Here we search among 9 films that contain magnesium for an ionisation energy of 7.783 eV. A result within 0.060 eV counts as a match. We calculate the candidates one after another with PBEsol+D3(BJ) in GPAW. The crystal structures used here were relaxed beforehand with a different method, r2SCAN.

For each candidate, the band gap is already known from earlier calculations. The table that follows lists them.

```
candidate,crystal structure,film,band gap (eV)
MgHg2S3(11-20),P3m1,8.2 Å,1.341
MgZnO2(001),I4_1/amd,10.6 Å,1.411
MgBeSe2(11-20),P3m1,7.8 Å,3.006
MgZnSe2(10-10),R-3m,7.7 Å,0.484
Mg2Zn4Te3S3(010),Cm,18.5 Å,1.294
NaMgF3(001),Pnma,5.3 Å,5.724
MgHg2Te2S(11-20),P3m1,6.7 Å,1.109
Mg2Ge(111),antifluorite,11.0 Å,0.458
MgTe(110),rock salt,16.7 Å,0.440
```

Earlier results for films that contain magnesium show that those with a larger band gap mostly have a higher ionisation energy as well. We can use this to guide our choice among the candidates. To begin, we calculate MgZnO2(001) and obtain an ionisation energy of 4.509 eV. Too low, so next comes NaMgF3(001) with a larger band gap of 5.724 eV, giving 7.756 eV. This falls within the tolerance, so the search is complete after two runs, and this crystal is our answer.